Dependence of the lattice parameter c of YAlO3 (R32) on the pressure

For YAlO3 (R32), the pressure is varied until the calculated lattice parameter c equals 13.74 Å within 0.01 Å. All runs use MACE-MPA-0 in MACE 0.3.16. Calculations are available only at the settings 0, 2, 4, 6 and 8 GPa.

A first calculation at 0 GPa gives a value of 14.03 Å. At this stage the value was too high. It is known that pressure usually shortens the lattice parameters. The search therefore turned to 4 GPa, and the result was 13.88 Å. A straight line fitted to the previous two runs crosses the target at about 7.7 GPa. The next calculation uses the closest available setting, 8 GPa, and yields 13.74 Å. That result is within the tolerance, and the search is complete after three runs.